The task is to find, among 12 crystals that contain iron, one whose density of states near the Fermi level is 0.797 states/eV per atom within 0.020 states/eV per atom. The density of states near the Fermi level comes from optB88-vdW calculations in VASP, run for one candidate at a time.

Earlier calculations already provide the mean nearest-neighbour distance of all candidates:

| candidate | structure | mean nearest-neighbour distance (Å) |
|---|---|---|
| FeCoSi4 | R-3m | 2.332 |
| FeCo | R-3m | 2.503 |
| Fe3As | Pm-3n | 2.374 |
| AlFe | CsCl type | 2.484 |
| Fe2CoNi | P4/mmm | 2.492 |
| FeCo4Ni | P3m1 | 2.460 |
| FeCo | Amm2 | 2.432 |
| FeIr3 | Cu3Au type | 2.711 |
| Fe3As | Cu3Au type | 2.606 |
| MnGaFeCo | F-43m | 2.462 |
| FePb | P2_13 | 2.764 |
| FeNi | WC type | 2.505 |

The choice follows a trend seen in earlier results for crystals that contain iron: those with a larger mean nearest-neighbour distance mostly have a higher density of states near the Fermi level as well. The search begins with FeCo (R-3m), which gives 1.203 states/eV per atom. The result is above the target, so I moved to a crystal with a smaller mean nearest-neighbour distance, namely Fe3As (Pm-3n) at 2.374 Å. It gives 0.713 states/eV per atom. The straight line through the two most recent results crosses the target at a mean nearest-neighbour distance of about 2.396 Å. FeCo (Amm2), at 2.432 Å, is the closest candidate left and gives 0.948 states/eV per atom. After three runs, the search ends without a match. Going by the results so far and the rule that guided the search, the crystal we want should have a mean nearest-neighbour distance between 2.374 Å and 2.432 Å, but none of the untried candidates falls in that window. The closest result was that of Fe3As (Pm-3n), at 0.713 states/eV per atom.